We look for the strain along [11-20] under uniaxial stress that brings the uniaxial stress of Ti3Ga (P6_3/mmc) to 0.75 GPa within 0.20 GPa, calculating with r2SCAN in the unnamed code. The possible settings for a run are limited to -1.5, -0.75, +0.75 and +1.5 %, so the answer has to be found among these values.

Run 1 is made at +1.5 %. It gives 1.85 GPa.

So far the result is too high. It is known that more stretching needs more tensile stress. The search therefore continues with +0.75 %, and the calculation returns 0.85 GPa. With this the target of 0.75 GPa is met within the tolerance, and the search is complete.